### Finding the biaxial strain in the (0001) plane at which Al2Ga2Sb3As (R3m) reaches a set mean nearest-neighbour distance

This search looks for the biaxial strain in the (0001) plane at which the mean nearest-neighbour distance of Al2Ga2Sb3As (R3m) equals 2.583 Å within 0.001 Å. Each run is a PBEsol calculation in VASP. The workflow only runs at a fixed set of settings, so I can choose among -1.5, -1, -0.5 and 0 % and no other values.

My first run is at -1.5 % and gives 2.565 Å. The value so far is too low. Since stretching a crystal usually moves its atoms apart, I moved to -0.5 %, which gave 2.577 Å. A linear estimate from the last two runs puts the target near 0.00 %, so I run at 0 %, the closest setting available. It gives 2.583 Å. The value is within the tolerance, which completes the search in three runs.